This search covers 8 crystals of two elements. The aim is a refractive index of 2.02, with a tolerance of 0.02, and the refractive index is computed with RPBE+D3 in VASP for one candidate at a time.

Earlier calculations already give the minimum direct gap for every candidate. These values are collected here.

\begin{tabular}{lrr}
\hline
candidate & structure & minimum direct gap (eV) \\
\hline
CdCl2 & R-3m & 3.72 \\
LiI & NiAs type & 4.40 \\
AlP & zinc blende & 3.36 \\
LiBr & NiAs type & 5.05 \\
LiCl & NiAs type & 6.40 \\
LiF & rock salt & 9.04 \\
Li2Se & antifluorite & 3.75 \\
Li2Te & antifluorite & 3.44 \\
\hline
\end{tabular}

For crystals of two elements, previous results suggest that the minimum direct gap and the refractive index tend to move in opposite directions: a larger minimum direct gap mostly means a lower refractive index. The search makes use of this.

Our first calculation was for Li2Te. Its refractive index is 2.23.

The target lies lower, so we went to a crystal with a larger minimum direct gap: LiI, at 4.40 eV, which gives 2.02.

This crystal is the one we were looking for, so the search stops here.